This search looks for the pressure at which the lattice parameter c of Zr3Al3C5 (P6_3/mmc) equals 27.180 Å, to within 0.010 Å. All runs are done with PBEsol in VASP. Runs can only be done at 0, 1.5, 3, 4.5 and 6 GPa.

The search starts at 0 GPa. The result is 27.468 Å. So far the result is too high. It is known that pressure usually shortens the lattice parameters. This points to 1.5 GPa as the next setting, which gives 27.392 Å. Drawing a straight line through the last two results puts the target near 5.7 GPa. The next run is at 6 GPa, the nearest setting available, and gives 27.176 Å. This is within the tolerance, and the search ends after three runs.